The search looks for the biaxial strain in the (010) plane that brings the minimum direct gap of BaTiO3 (Amm2) to 2.45 eV within 0.01 eV, using PBEsol calculations in VASP 6.6.1. The available settings are -1, 0, +1 and +2 %. Runs at other settings are not possible.

Starting at 0 %, the result is 2.48 eV.

To find the direction from a result that is too high, a second run is made at -1 %, giving 2.45 eV.

This meets the target 2.45 eV within the tolerance. The search ends here, after two runs.